This search goes through 12 crystals that contain fluorine to find one with a density of 4.3 g/cm³, within 0.1 g/cm³. The density is calculated with LDA in SIESTA, one candidate at a time. The mean atomic mass of each candidate is already known, as listed in the table below.

```
candidate         structure  mean atomic mass (u)
ZnCd2F6               P-3m1                  44.9
PbF4                 I4/mmm                  56.6
Na2LiF4              spinel                  18.4
RbNaPb2F6            P4/mmm                  63.7
KCuF3      cubic perovskite                  31.9
NbSb2O7F               Cmmm                  42.5
Zn2PF                 P-6m2                  45.2
Sr2AsF               P4/mmm                  67.3
ZnAgF3     cubic perovskite                  46.0
MgHfF6                  R-3                  39.6
Sn2AsF               Pmn2_1                  82.8
AlF3              ReO3 type                  21.0
```

For crystals that contain fluorine, earlier results show a common pattern: when the mean atomic mass is higher, the density is mostly higher as well. Let's use that to pick candidates.

The first candidate is AlF3, and its density comes out as 3.1 g/cm³. That falls short, so the next candidate is MgHfF6, with a higher mean atomic mass of 39.6 u. Its result is 4.4 g/cm³. This is the crystal we were looking for, so the search is finished.